## Finding the biaxial strain in the (100) plane at which SiO2 (rutile) reaches a wanted in-plane stress

At which biaxial strain in the (100) plane does the in-plane stress of SiO2 (rutile) reach 8.12 GPa, within 2.00 GPa? We answer this with non-SCC DFTB calculations in DFTB+. Runs can be performed at -1.6, -0.8, +0.8 and +1.6 %, but not at any intermediate setting.

Starting at -0.8 %, we obtain -10.36 GPa. Given that more stretching needs more tensile stress, we step from a result that is too low to +1.6 %. There we find 14.09 GPa.

By a linear estimate the target lies near +1.01 %. The nearest setting we can use is +0.8 %, which gives 9.02 GPa. That result meets the target of 8.12 GPa within the tolerance, and we stop after three runs.

Below is a summary of every run so far, listed in the order they were done.

| strain (%) | in-plane stress (GPa) |
|---|---|
| -0.8 | -10.36 |
| 1.6 | 14.09 |
| 0.8 | 9.02 |